The ionisation energy of films that contain phosphorus: locating a target value

Among 10 films that contain phosphorus, one is to be found whose ionisation energy equals 5.005 eV within a tolerance of 0.100 eV. The candidates are calculated one after another, with PBE in GPAW 26.7.0. Before the values were computed, the structures were relaxed with PBEsol.

Earlier calculations provide the band gap for every candidate, as given in the following table.

```
candidate         crystal structure                    film  band gap (eV)
GaPO4(100)                      I-4                   9.9 Å           3.32
Ga3AsP2(11-20)                 P3m1                   5.8 Å           0.33
TaPO5(100)                        –  10 Å, O at the surface           2.33
Al3Ga2As2P3(010)                 Cm                   7.8 Å           1.20
AlP(110)                zinc blende                   3.9 Å           2.29
AlB3PN3(010)                     Cm                   7.0 Å           0.89
Ga2SbP(11-20)                  P3m1                   8.1 Å           1.11
Al4GaP5(100)                    I-4                  17.3 Å           0.90
In2CuPS2(100)                 I-4m2                   8.0 Å           0.33
In3SbAsP(100)                  Imm2                  10.9 Å           0.53
```

Earlier results for films that contain phosphorus show that those with a larger band gap mostly have a higher ionisation energy. This is used to guide the choice of the next candidate.

A first calculation is made for TaPO5(100), giving 7.306 eV. The value lies above the target. A candidate with a smaller band gap is therefore needed, and In2CuPS2(100), with 0.33 eV, is calculated, giving 4.786 eV. A straight line through the last two results puts the target at a band gap of about 0.50 eV. Of the remaining candidates, In3SbAsP(100) comes nearest (0.53 eV), and it gives 4.636 eV. The result for In3SbAsP(100) has moved away from the target, contrary to the rule of thumb, so the band gap is evidently not all that matters. The search is nevertheless continued. As the result is too low, AlB3PN3(010) is taken next, its band gap of 0.89 eV being larger. The calculation gives 5.029 eV. This result is within the tolerance of the target, so the search among the crystals is complete.